## A search of crystals of three elements by minimum direct gap

The question is which of 12 crystals of three elements has a minimum direct gap of 1.020 eV, within 0.030 eV. I calculated the minimum direct gap for one candidate at a time, with r2SCAN in VASP. I took structures that had already been relaxed with rVV10. The mean atomic mass is already known for each candidate. Here it is:

| candidate | structure | mean atomic mass (u) |
|---|---|---|
| GeSnC2 | P-6m2 | 54 |
| CdZnS2 | P-6m2 | 60 |
| GeBi2Te4 | R3m | 143 |
| SiPbP2 | R3m | 74 |
| Y2Ge2O5 | P-3m1 | 45 |
| Sc2Ge2O5 | P-3m1 | 35 |
| WMo3Te8 | P-6m2 | 124 |
| Mo4Te7Se | P3m1 | 113 |
| Y2Ge2Te5 | P-3m1 | 107 |
| GeBi2Te4 | R-3m | 143 |
| W4Te7Se | P3m1 | 142 |
| CdSnO2 | P4mm | 66 |

Earlier results tell us something about crystals of three elements. When the mean atomic mass is higher, the minimum direct gap is mostly smaller. I relied on that.

I started with GeSnC2, which gives 1.308 eV. Too high, so I picked SiPbP2, whose mean atomic mass is higher at 74 u. Its result is 1.011 eV. This is the one. The search among the crystals stops here.